The task was to find the strain along [001] under uniaxial stress that brought the basal-plane phonon-limited resistivity at 300 K of RuO2 (rutile) to 37.45 μΩ cm, within 0.60 μΩ cm. Calculations were done with PBEsol in the unnamed code. Runs were possible only at -1, -0.5, 0, +0.5 and +1 %.

Starting at 0 %, we obtained 39.17 μΩ cm. Too high, with no direction known from one run: the next run was at +0.5 % and gave 37.16 μΩ cm. The value was within the tolerance, which ended the search. Interpolating between runs, exactly 37.45 μΩ cm would have been reached at about +0.428 %.